For IrMo (R-3m), we vary the biaxial strain in the (0001) plane until the volume per atom matches 15.4 Å³ within 0.1 Å³. All runs use PBE in SIESTA 5.4.2. The available settings are limited to 0, +1.5, +3 and +4.5 %.

At 0 %, the first calculation yields 15.0 Å³. We know that stretching a crystal usually gives it more volume. As the present value is too low, the search continues with +1.5 % and obtains 15.4 Å³. This satisfies the tolerance, and the search concludes.